Finding the share of P replaced by As that gave AlP (zinc blende) a set maximum zone-centre vibration frequency

Aim of this series: the share of P replaced by As giving AlP (zinc blende) a maximum zone-centre vibration frequency of 387.81 cm⁻¹ within 3.00 cm⁻¹, found from runs with PBE in GPAW. Runs were possible only at 0, 25, 50, 75 and 100 %.

Started at 25 %. Result: 415.46 cm⁻¹.
Since the value was too high and one run gave no direction, the next run was placed at 75 %. Result: 386.00 cm⁻¹.
The result lay within the tolerance, so the search stopped there.